Using PBE in VASP, we calculated the electron affinity for one candidate at a time in order to find which of 9 films that contain tellurium reaches 3.949 eV within 0.020 eV.

For reference, the previously calculated band gap of each candidate is given in the table.

| candidate | crystal structure | film | band gap (eV) |
|---|---|---|---|
| Ga2Te3(010) | Cc | 6.4 Å | 0.555 |
| Zn3Cd2Te2S3(11-20) | R3m | 8.4 Å | 1.494 |
| Mg2Zn2HgTe5(11-20) | R3m | 9.1 Å | 1.504 |
| CdHg4TeSe4(010) | Imm2 | 4.5 Å | 1.023 |
| Mg4TeSe3(11-20) | R3m | 8.7 Å | 2.322 |
| ScCuTe2(11-20) | P3m1 | 6.4 Å | 0.500 |
| Zn5TeSe4(100) | I-4m2 | 6.2 Å | 1.538 |
| ZnCdHgTe3(010) | Cm | 6.9 Å | 1.221 |
| HgTe(110) | – | 7 Å, Te at the surface | 0.694 |

Earlier data for films that contain tellurium suggest that the band gap and the electron affinity vary in opposite directions: where the band gap is larger, the electron affinity is mostly smaller. The choice of candidates followed this pattern. Ga2Te3(010) was calculated first, with an electron affinity of 4.411 eV. The result lies above the target. The next candidate, Zn3Cd2Te2S3(11-20), has a larger band gap (1.494 eV) and gave 3.905 eV. With the result below the target, the search moved to ZnCdHgTe3(010), whose band gap is smaller at 1.221 eV, and obtained 3.942 eV. This crystal thus satisfies the target of 3.949 eV and concludes the search.